At which biaxial strain in the (001) plane does the volume per atom of MgZnF4 (Cmmm) come to 10.65 Å³, within 0.01 Å³? This is determined with LDA in Quantum ESPRESSO. The accessible settings are limited to -2.25, -1.5, -0.75 and 0 %.

A first run at 0 % gives 10.74 Å³.

The result is too high. It is known that stretching a crystal usually gives it more volume, which points to -0.75 %. The run at -0.75 % gives 10.65 Å³.

The target of 10.65 Å³ is thus met within tolerance, after two runs.